Calculations with r2SCAN+D3(BJ) in VASP determine at which strain along [11-20] under uniaxial stress the density of ReMo3Se3S5 (P3m1) reaches 6.500 g/cm³, to within 0.006 g/cm³. No setting other than -1.2, 0, +1.2 and +2.4 % can be run.

The search starts at 0 %, which gives 6.456 g/cm³. The current value is too low, and stretching a crystal usually lowers its density. This points to −1.2 % as the next setting. It gives 6.501 g/cm³. That result meets the target of 6.500 g/cm³ within the tolerance. The search stops after two runs. By interpolation, the setting for exactly 6.500 g/cm³ is about −1.17 %.